Calculations with PBEsol in the unnamed plane-wave code were used to determine the biaxial strain in the (0001) plane at which the mean nearest-neighbour distance of PdTe2 (CdI2 type) reaches 2.6896 Å, within 0.0010 Å. No settings other than -1, 0, +1 and +2 % were considered in the calculations.

The first run, at 0 %, gives 2.6971 Å. The next run used -1 %, which gave 2.6894 Å. This setting was chosen on the side indicated by physics, since stretching a crystal usually moves its atoms apart and the preceding value was too high. The deviation from the target is within the tolerance. The search was therefore closed. An interpolation between the runs gives about -0.97 % for exactly 2.6896 Å.